We have 8 crystals that contain phosphorus and want the one whose maximum zone-centre phonon frequency without LO shift is 300.4 cm⁻¹, give or take 30.0 cm⁻¹. Each candidate is calculated separately with PET-MAD-S 1.6 in UPET 0.3.1. Previous calculations have already provided the bulk modulus of all candidates, as shown here:

```
candidate          bulk modulus (GPa)
Rb2Na2PBr (P4mm)                   17
Ga4SbAs2P (P3m1)                   63
In6SbAs3P2 (P3m1)                  56
In6PN5 (P3m1)                     120
AlGa2SbP2 (Imm2)                   68
InBPN (R3m)                       136
B5As2P2N (R3m)                    168
NaHgP (P6_3mc)                     30
```

Among crystals that contain phosphorus, a higher bulk modulus has mostly gone together with a higher maximum zone-centre phonon frequency without LO shift in earlier results, and we can use that to pick candidates.

1. For InBPN, the first one tried, the maximum zone-centre phonon frequency without LO shift is 916.4 cm⁻¹.
2. Too high. A lower bulk modulus should help, so NaHgP is next, with a bulk modulus of 30 GPa, and it gives 222.7 cm⁻¹.
3. Drawing a straight line through the last two points, the target sits near a bulk modulus of 42 GPa. The closest remaining crystal is In6SbAs3P2, at 56 GPa, which gives 314.6 cm⁻¹.

So this crystal is the one, found after three runs.